For BN (P-6m2), the biaxial strain in the (0001) plane is to be found at which the density equals 2.33 g/cm³ within 0.01 g/cm³. To this end, a series of calculations is performed in VASP 6.6.1 with rev-vdW-DF2. Runs were possible at 0, +1, +2 and +3 % only, and the discussion below is confined to these settings.

As a starting point, the calculation at +3 % gives 2.20 g/cm³.

At +1 %, the calculation gives 2.28 g/cm³. This setting was selected because the preceding value was too low and because stretching a crystal usually lowers its density.

The straight line defined by the last two results crosses the target at roughly -0.3 %. The run at 0 %, the nearest setting, gives 2.33 g/cm³.

With this result, the target of 2.33 g/cm³ is met within the tolerance, and the search concludes after three runs.